A search for formation energy among crystals of space group Cc

Here we search 10 crystals of space group Cc for a formation energy of −1.00 eV/atom, to within 0.08 eV/atom. Each candidate is calculated in turn with MACE-MPA-0+D3(BJ), using MACE. Here is the volume per atom for each candidate, taken from earlier calculations.

| candidate | volume per atom (Å³) |
|---|---|
| GaP3O9 | 12.180 |
| In3AsP2 | 26.746 |
| Ga3SbAs2 | 24.710 |
| BaBrClO6 | 17.885 |
| Al3AsP2 | 20.935 |
| NbCuO3 | 11.358 |
| SiGeN2O | 12.871 |
| SnSiO4 | 16.194 |
| ZrSiN2O | 15.345 |
| Al3InAs4 | 24.004 |

Previous results for crystals of space group Cc point to a simple pattern. Where the volume per atom is larger, the formation energy is mostly higher as well, and the search follows that.

The first candidate is Ga3SbAs2, with a formation energy of −0.23 eV/atom. Too high, so the next pick has a smaller volume per atom. That is Al3AsP2, at 20.935 Å³, and it comes out at −0.53 eV/atom. Using a linear estimate, a volume per atom of about 15.021 Å³ should hit the target. The best match left is ZrSiN2O, with 15.345 Å³, and its result is −1.80 eV/atom. A straight line through the last two results puts the target at a volume per atom of about 18.866 Å³. Of the crystals left, BaBrClO6 comes nearest, at 17.885 Å³, and gives −1.05 eV/atom. This is the crystal we were looking for, found after four runs.